### Finding the biaxial strain in the (001) plane that gives La2TeO2 (I4/mmm) a chosen maximum zone-centre phonon frequency without LO shift

For La2TeO2 (I4/mmm), we look for the biaxial strain in the (001) plane that gives a maximum zone-centre phonon frequency without LO shift of 428.6 cm⁻¹, to within 2.0 cm⁻¹. Each run is a PBE calculation in VASP. Only the settings -2, -1, 0, +1 and +2 % are open to calculation, and no values in between can be tried.

We begin at 0 % and obtain 404.7 cm⁻¹. We are below the target, and one run cannot show the way. A second run, at -2 %, gives 428.7 cm⁻¹.

This meets the tolerance, and no further runs are needed. Between the runs, interpolation gives about -1.99 % as the setting for exactly 428.6 cm⁻¹.